## Minimum direct gap of CdSnO3 (R-3) as a function of biaxial strain in the (11-20) plane

At which biaxial strain in the (11-20) plane does the minimum direct gap of CdSnO3 (R-3) reach 0.92 eV, within 0.02 eV? We answer this with calculations using PBEsol in VASP 6.6.1. Only the following settings can be used in a run: 0, +1.5, +3 and +4.5 %.

The first setting tried is 0 %, which gives 1.15 eV.

The result of the first run, made at the edge of the range of settings, was above the target. This leaves settings on one side only. Of these, +1.5 % is run next, with the result 1.04 eV.

A linear estimate from the last two runs puts the target near +3.1 %. We use the closest available setting, +3 %. It gives 0.93 eV.

With 0.93 eV at +3 %, the target of 0.92 eV is met.